**Finding the strain along [1-100] under uniaxial stress at which CdMoSiO6 (P312) reaches a chosen band gap**

The aim here is to find the strain along [1-100] under uniaxial stress at which the band gap of CdMoSiO6 (P312) reaches 1.89 eV, within 0.01 eV. This is done with calculations using TPSS in VASP. A separate method, PBEsol, was used to relax the crystal structures before these calculations were made. Calculations can only be carried out at the following settings: 0, +1.2, +2.4 and +3.6 %.

At +3.6 %, the first calculation gives 1.79 eV.

Since the first result was too low and it came from the setting at the very end of the range, the search had to move in the only direction left. This led to +1.2 %, which gave 1.85 eV.

From the last two runs, a straight line would reach the target near -0.4 %. Since the nearest available setting is 0 %, the next run uses it and gives 1.89 eV.

With this value inside the tolerance, the search is finished.